# Finding the pressure that gives Y2ScAlO6 (P-6m2) its target volume per atom

We want the pressure at which the volume per atom of Y2ScAlO6 (P-6m2) comes to 12.30 Å³, give or take 0.03 Å³. Calculations with PBEsol in VASP should tell us. For this study, runs are limited to 0, 3, 6 and 9 GPa, with nothing in between.

We start at 0 GPa and get 12.52 Å³.

So far the result is too high. We know that pressure lowers the volume per atom, so that points to 3 GPa as the next setting. It gives 12.31 Å³.

That result is within the tolerance, which wraps up the search after two runs.